Using r2SCAN in the unnamed code, we calculate the volume per atom of 15 crystals of three elements one at a time until we find one at 9.520 Å³, within 0.800 Å³.

The mean atomic mass is already known for each candidate and is listed in the table below.

```
candidate           mean atomic mass (u)
Ni6Sn2B (P-62m)                     66.7
Sc3GeC2 (P6_3/mmc)                  38.6
Cd2TeSe (Cm)                       107.8
ZnHg5Te6 (I222)                    152.8
SiGe6Sn5 (P31m)                     88.1
LiLaGe (P6_3mc)                     72.8
MgAl2O4 (spinel)                    20.3
GeSn5Se6 (C2/m)                     95.0
HfPdTe4 (P-3m1)                    132.6
Sc3AuRu2 (P4/mmm)                   89.0
TiSn2O6 (C2)                        42.4
TaMoC2 (P-6m2)                      75.2
TiSiC2 (P-4m2)                      25.0
Cd2SeS (I-42d)                      84.0
Fe2PdPt5 (I4/mmm)                  149.2
```

We let earlier results guide the search. For crystals of three elements, those with a higher mean atomic mass have mostly shown a larger volume per atom. For the first candidate, LiLaGe, the result is 23.608 Å³. Since the value is too high, we picked MgAl2O4, which has a lower mean atomic mass of 20.3 u. The result is 9.435 Å³. That matches the target of 9.520 Å³ within the tolerance, and the search ends after two runs.